## Finding the right biaxial strain in the (10-10) plane for a chosen in-plane stress in AlGaO3 (R-3)

We want the biaxial strain in the (10-10) plane at which AlGaO3 (R-3) has an in-plane stress of 4.78 GPa, to within 1.00 GPa, and we find it with PBE calculations in VASP. Only -2.4, -1.2, +1.2 and +2.4 % are available as settings for the runs.

To begin with, a run at -2.4 % gives -10.17 GPa. With the current value too low, we can use a simple physical fact. More stretching needs more tensile stress. Following this, the search moves to +1.2 % and obtains 4.76 GPa. That is within the tolerance, so the search ends here after two runs.